**Protocol: finding a chosen formation energy within a set of crystals of space group C2**

Out of 15 crystals of space group C2 we seek one whose formation energy is -1.90 eV/atom to within 0.10 eV/atom, computing the formation energy for one candidate at a time with LDA in the unnamed plane-wave code. The following values of mean nearest-neighbour distance come from earlier calculations on the candidates.

```
candidate	mean nearest-neighbour distance (Å)
Ba2SrCo3O6	2.02
LaScTa2O8	1.96
Cu4AuSn	2.58
SnPbSeS	2.83
Cu3AuSn4	2.56
Cu2SeO	2.04
Li2TaNbO6	1.96
LaNb2AlO8	1.91
Li2SN2O5	1.44
Mg2ZnCd2HgTe6	2.70
BaSr2Co3O6	2.00
Li2S3N2O3	1.53
LaScNb2O8	1.95
Cu3Au2Sn	2.59
LaScTaNbO8	1.95
```

Earlier results for crystals of space group C2 show that those with a larger mean nearest-neighbour distance mostly have a higher formation energy. This guides the choice of the next candidate.

1. Candidate 1 is LaScTaNbO8, giving -3.45 eV/atom.
2. Because the last result falls short of the target, Cu3AuSn4 is taken next for its larger mean nearest-neighbour distance of 2.56 Å. Its result is -0.10 eV/atom.
3. The value is too high. We move to a smaller mean nearest-neighbour distance and take Ba2SrCo3O6 (2.02 Å), which gives -1.92 eV/atom.

The result matches the target of -1.90 eV/atom within the tolerance, and this crystal is the one sought. The search ends after three runs.